Ga2TeSe (single layer): control of the mean nearest-neighbour distance by variation of the share of Te replaced by S

The aim is to identify the share of Te replaced by S for which the mean nearest-neighbour distance of Ga2TeSe (single layer) equals 2.49 Å to within 0.01 Å. This is addressed by calculations with UPET 0.3.1 at the PET-OMAD-S level. The set of settings for which runs are possible is limited to 0, 33.3, 66.7 and 100 %.

The initial run is performed at 33.3 % and gives 2.44 Å. A second run is required because the first value lies below the target and a single point does not indicate the direction. At 66.7 %, 2.42 Å is obtained. The last change moved the result away from the target. The setting is therefore changed in the opposite direction, to 0 %, which gives 2.50 Å. The target value, 2.49 Å, is thus reached within the tolerance, and the search was stopped.